The question addressed was which of 13 crystals that contain silicon would have a band gap of 3.04 eV with a tolerance of 0.20 eV. Calculations with TM in VASP were performed on one candidate at a time. The table below gives the mean nearest-neighbour distance of every candidate, as known from previous calculations.

| candidate | mean nearest-neighbour distance (Å) |
|---|---|
| Zr3WSi2 (Fmm2) | 2.674 |
| ZrTaCo4Si4 (Cmmm) | 2.332 |
| SiC (zinc blende) | 1.881 |
| Fe2Si (P-3m1) | 2.363 |
| TiNbSi4 (Amm2) | 2.501 |
| Zr2SiGeO8 (I-4m2) | 1.766 |
| SiGe3 (P3m1) | 2.401 |
| V3WSi2 (Fmm2) | 2.460 |
| TaSiGe (F222) | 2.576 |
| SiGe2SnO8 (Immm) | 1.853 |
| ZrSi3O8 (Cmmm) | 1.817 |
| LaSiO (R-3m) | 2.402 |
| ZrSiO4 (I4_1/amd) | 1.716 |

Earlier results for crystals that contain silicon showed that those with a larger mean nearest-neighbour distance mostly had a smaller band gap, and this guided the choice of candidates. The first calculation, for ZrSiO4, yielded 4.73 eV. As the value exceeded the target, the next candidate was SiC, whose mean nearest-neighbour distance was larger at 1.881 Å. The result was 1.28 eV. By a linear estimate from the two latest results, the target corresponds to a mean nearest-neighbour distance of about 1.797 Å. The closest remaining candidate, ZrSi3O8 at 1.817 Å, yielded 2.94 eV. The target was met by ZrSi3O8, with a value of 2.94 eV, after three runs.